At what biaxial strain in the (001) plane does the volume per atom of Zn4SiSn3P8 (C2) come to 21.4 Å³, within 0.1 Å³? The runs below, done with HSE06 in VASP, answer this. I should say that runs are possible at -1.2, 0, +1.2 and +2.4 % and at nothing in between.

Starting at 0 %, the result was 21.8 Å³. Up to now the value is too high. It is known that stretching a crystal usually gives it more volume. Following that, the search moves on to −1.2 %, where the result is 21.4 Å³. That meets the target within the tolerance, so there was no need to go further. In all, the search used two runs.